## Biaxial strain in the (100) plane as a handle on the volume per atom of TiTaSi4 (P2_1/m)

The goal is a volume per atom of 14.297 Å³, within 0.010 Å³, for TiTaSi4 (P2_1/m). The setting to adjust is the biaxial strain in the (100) plane, and each run uses PBEsol in VASP. Keep in mind that calculations are possible at -0.5, 0, +0.5 and +1 % only.

A first calculation at +1 % yields 14.435 Å³. So far the result is too high, and it is known that stretching a crystal usually gives it more volume. The search therefore continues with +0.5 % and obtains 14.368 Å³. Taking a straight line through the last two points, the target falls at about −0.03 %. Running at the nearest setting, 0 %, gives 14.296 Å³. This result lies within the tolerance, and the search ends here.